**Finding the pressure at which Li2TaNbO6 (R3) attains a chosen lattice parameter c**

At what pressure does Li2TaNbO6 (R3) reach a lattice parameter c of 13.84 Å, within 0.01 Å? I addressed this with a series of MACE-MPA-0+D3(BJ) calculations in MACE 0.3.16. Calculations can be carried out only at the following settings: 0, 1.5, 3, 4.5 and 6 GPa.

My first run used 4.5 GPa and gave a value of 13.80 Å. Given that pressure usually shortens the lattice parameters, and that the value so far was too low, the appropriate next setting was 1.5 GPa. At this setting I found 13.89 Å.

From a linear estimate through the last two points, the target should lie at roughly 3.2 GPa. I chose 3 GPa as the nearest available setting, which gave 13.84 Å. With this value inside the tolerance, I stopped the search after three runs in total.